Calculations with PBE+D3(BJ) in GPAW are used to find, among 11 single layers, one whose ionisation energy is 5.47 eV within 0.03 eV. Candidates are taken one at a time. All crystal structures were relaxed beforehand with PBEsol. The following table lists the band gap of the candidates, drawn from calculations carried out earlier.

```
candidate	band gap (eV)
BiAsS3	1.36
Bi2Sb4Se9	0.60
Ga2TeSe	1.69
SiGeP2	1.71
InSe	1.70
BiSbSe3	0.64
GaTe	1.58
As2Se3	1.55
Na2SnH6O6	3.99
SnS2	1.65
GaSe	2.19
```

The choice is guided by earlier results for single layers: within that group, those with a larger band gap mostly show a higher ionisation energy. First, BiAsS3 is calculated, giving an ionisation energy of 5.81 eV. Since the result exceeds the target, BiSbSe3 is chosen next for its smaller band gap of 0.64 eV. Its value is 5.57 eV. Too high, so the search moves to a smaller band gap. Bi2Sb4Se9, at 0.60 eV, yields 5.46 eV. Bi2Sb4Se9 meets the target with 5.46 eV.